At which pressure does the lattice parameter c of Pd2Pt2Si3Ge (Pm) come to 5.899 Å, within a tolerance of 0.008 Å? Calculations with PBEsol, carried out in SIESTA 5.4.2, are used to answer this. Runs were possible at 0, 5, 10, 15 and 20 GPa only, and the discussion below is confined to these settings.

Beginning at 15 GPa, the first run returns 5.939 Å.

At 20 GPa, the calculation gives 5.902 Å. This setting was selected because the preceding value was too high and because pressure usually shortens the lattice parameters.

The result agrees with the target of 5.899 Å to within the tolerance, so no further runs are required.